The task is to find, among 10 crystals that contain phosphorus, a crystal whose band gap is 1.53 eV, within 0.06 eV. Each candidate is calculated in turn with WC as implemented in GPAW. Prior to these calculations, the structures were relaxed with PBE. The mean atomic mass of each candidate is already known and is listed below.

```
candidate       structure  mean atomic mass (u)
Ag5PS4Cl2            Amm2                  64.1
GaInSbP              P3m1                  84.3
Fe2P               P4/nmm                  47.6
AlP           zinc blende                  29.0
InP           zinc blende                  72.9
Al3In3As4P2          C222                  65.6
Ag10P2S8I3Cl           Cm                  75.6
Al5Sb2P3               C2                  47.1
GaIn2SbP2            P3m1                  80.5
GaP           zinc blende                  50.3
```

Among crystals that contain phosphorus, a higher mean atomic mass has mostly gone together with a smaller band gap in earlier results, and the choice of candidates is guided by this.

1. For GaIn2SbP2, the first candidate, the band gap comes out as 0.00 eV.
2. This is too low, so a crystal with a lower mean atomic mass comes next: AlP, whose mean atomic mass is 29.0 u. It gives 1.52 eV.

This crystal is therefore the one that was sought, and the search ends after two runs.